Using PBEsol in GPAW, we go through 10 films with (100) faces one at a time, looking for an ionisation energy of 5.263 eV within 0.090 eV.

Earlier calculations give us the band gap of every candidate, listed below.

| candidate | crystal structure | film | band gap (eV) |
|---|---|---|---|
| BaIF(100) | P4/nmm | 9.2 Å | 3.7 |
| HfSnS4(100) | P2_1 | 6.2 Å | 1.5 |
| PbBrF(100) | P4/nmm | 8.3 Å | 3.3 |
| Te8S(100) | C2 | 14.7 Å | 0.5 |
| TiGeO4(100) | Imm2 | 5.6 Å | 3.8 |
| Al3In2As5(100) | Imm2 | 6.2 Å | 0.4 |
| Al2O3(100) | C2/m | 17.2 Å | 4.4 |
| ZnCdO2(100) | Pmn2_1 | 8.5 Å | 0.7 |
| ScInN2(100) | C2/m | 6.9 Å | 1.3 |
| SiGe3(100) | C2/m | 6.5 Å, H-capped | 1.0 |

For films with (100) faces, earlier results suggest a simple rule: a larger band gap mostly means a higher ionisation energy. We follow it here. We begin with Al2O3(100), which gives 6.871 eV. Too high, so we move to a smaller band gap and try HfSnS4(100) (1.5 eV), which gives 6.641 eV. That is too high, so next we take a crystal with a smaller band gap: Al3In2As5(100), whose band gap is 0.4 eV. It gives 5.232 eV. Close enough to 5.263 eV. This crystal is the one we were after.